We look for the uniaxial strain along z at which TiC (rock salt) has an energy above the undeformed crystal of 6.4 meV/atom. A deviation of up to 0.6 meV/atom is accepted. The calculations use r2SCAN in the unnamed plane-wave code. The only settings that can be computed are +0.5, +1, +1.5, +2, +2.5 and +3 %.

The search starts at +2.5 %. The result is 9.5 meV/atom. At this point the value is too high. The relevant fact is that the energy rises as the crystal is deformed further. This points to +1 % as the next setting. The run gives 1.6 meV/atom.

Since the target lies between the results at +1 % and +2.5 %, the search moves to +2 %. This gives 6.2 meV/atom. The result lies within the tolerance. The search took three runs in total.